## Finding the pressure at which AlB2N3 (Amm2) reaches a wanted density

At which pressure does the density of AlB2N3 (Amm2) reach 2.54 g/cm³, within 0.01 g/cm³? We answer this with PBE+D3(BJ) calculations in VASP. Runs can be performed at 0, 1, 2, 3 and 4 GPa, but not at any intermediate setting.

A first run at 0 GPa gives 2.31 g/cm³. Given that pressure raises the density, we step from a result that is too low to 2 GPa. There we find 2.44 g/cm³.

By a linear estimate the target lies near 3.5 GPa. The nearest setting we can use is 4 GPa, which gives 2.54 g/cm³. The result falls within the tolerance, and no further runs are needed.